### Locating a target shear modulus within a set of crystals that contain phosphorus

We sought which of 8 crystals that contain phosphorus has a shear modulus of 20.58 GPa, within 0.30 GPa, calculating the shear modulus one candidate at a time with GFN1-xTB in tblite.

From earlier calculations, the mean nearest-neighbour distance is available for all candidates. These values are listed below.

```
candidate           mean nearest-neighbour distance (Å)
B4SbAs2P (P-42m)                                 2.0424
Al2Ga2SbAsP2 (C2)                                2.4158
AlIn2P3 (I-4m2)                                  2.4883
Ga2In3P5 (I-4m2)                                 2.4863
In5As2P3 (C2)                                    2.5902
Al6AsP5 (R3)                                     2.3969
Al3Ga4As6P (I-4m2)                               2.4452
Al3AsP2 (P3m1)                                   2.3888
```

For crystals that contain phosphorus, earlier results indicate that the shear modulus is mostly lower where the mean nearest-neighbour distance is larger. We use this to guide the choice.

The first candidate is AlIn2P3, with a calculated shear modulus of 27.44 GPa. As the result is too high, In5As2P3 was taken next because of its larger mean nearest-neighbour distance, 2.5902 Å, and it gives 20.74 GPa. Since this lies within the tolerance, this crystal is the one that was looked for, and two runs were needed in all.